Our target is a transverse strain of 0.56 % for Ga3As2P (Cm), within 0.05 %, and the setting to vary is the strain along [010] under uniaxial stress. Each run is a MACE-MPA-0 calculation in MACE 0.3.16. The calculations can only be run at a fixed set of settings, however: -2, -1, +1 and +2 %.

Starting at +2 %, we obtain -0.51 %. So far the value is too low. Since a crystal that is stretched in one direction usually shrinks across it, the next setting to try is -1 %, which gives 0.26 %.

Drawing a straight line through the two most recent results puts the target near -2.2 %. We run at -2 %, the closest setting on offer, and get 0.53 %. The result is within the tolerance, so the search finishes after three runs.